The question is which of 13 crystals that contain ruthenium has a density of 9.287 g/cm³, within 0.400 g/cm³. To answer it, the density is calculated with PBE in VASP, one candidate after the other. The known values of the mean atomic mass for all candidates are as follows.

| candidate | mean atomic mass (u) |
|---|---|
| RuW2 (P4/nmm) | 156.2 |
| Sc3Ru (Cu3Au type) | 59.0 |
| PdRu2B4 (Immm) | 50.3 |
| InRu2 (F-43m) | 105.7 |
| VRu2Si6 (Fm-3m) | 46.8 |
| InRu2 (P4/mmm) | 105.7 |
| RuC5 (P6/mmm) | 26.9 |
| PtRu2 (I4/mmm) | 132.4 |
| Ti4Ru (Fmmm) | 58.5 |
| Ti4RuC (P-6m2) | 50.8 |
| PtRu3 (Fm-3m) | 124.6 |
| PdRuS3 (cubic perovskite) | 60.7 |
| RuAs3 (Cu3Au type) | 81.5 |

Among crystals that contain ruthenium, a higher mean atomic mass mostly goes with a higher density, according to earlier results. The search uses this to choose the next candidate.

The search begins with Sc3Ru. Its density is 4.924 g/cm³.

Too low. A higher mean atomic mass should help, so InRu2 (F-43m) (105.7 u) comes next and yields 9.427 g/cm³.

This crystal is the one that was looked for, and the search ends here.